At which pressure does the Fermi velocity of MnZnAlCu (P4mm) come to 4.506 ×10⁵ m/s, within 0.030 ×10⁵ m/s? Calculations with PBE in FLEUR answer this. Calculations can be carried out for 0, 4, 8 and 12 GPa only, and at no other setting.

The search starts at 0 GPa, which gives 4.586 ×10⁵ m/s.

First run at an extreme setting: value too high. Remaining settings are all on one side. Next run: 4 GPa, result 4.452 ×10⁵ m/s. The results for the adjacent settings 0 GPa and 4 GPa enclose 4.506 ×10⁵ m/s, yet each lies outside the tolerance. The closest result belongs to 4 GPa and amounts to 4.452 ×10⁵ m/s. Joining the two results by a straight line gives an estimate of about 2.4 GPa for the target.